## Finding a crystal with the wanted minimum direct gap among crystals of three elements

The goal is a minimum direct gap of 1.359 eV, within 0.100 eV, among 11 crystals of three elements. We calculate candidates one by one with BLYP in VASP. The crystal structures used here are relaxed beforehand with r2SCAN. The following table gives the mean atomic mass, known in advance, for each candidate.

\begin{tabular}{lrr}
\hline
candidate & structure & mean atomic mass (u) \\
\hline
Al6AsN5 & P31m & 26 \\
Ca2SnO4 & Imma & 38 \\
YNbO4 & P2/c & 41 \\
SiGeO4 & Cc & 27 \\
KSbS2 & C2/c & 56 \\
Cs3AuGe4 & Pmmn & 111 \\
Nb2Pd3Se8 & Pbam & 87 \\
PtSi3P2 & P1 & 57 \\
TaRhO4 & I4\_1md & 58 \\
ZrSiO4 & P2 & 31 \\
Cs2PtBr6 & Fm-3m & 104 \\
\hline
\end{tabular}

For crystals of three elements, earlier results link a higher mean atomic mass to a smaller minimum direct gap in most cases, and we pick candidates accordingly.

1. First comes ZrSiO4, with a result of 4.888 eV.
2. This is too high, so we move to a crystal with a higher mean atomic mass: Cs2PtBr6, with 104 u. It gives 1.361 eV.

Cs2PtBr6 meets the target with 1.361 eV, after two runs.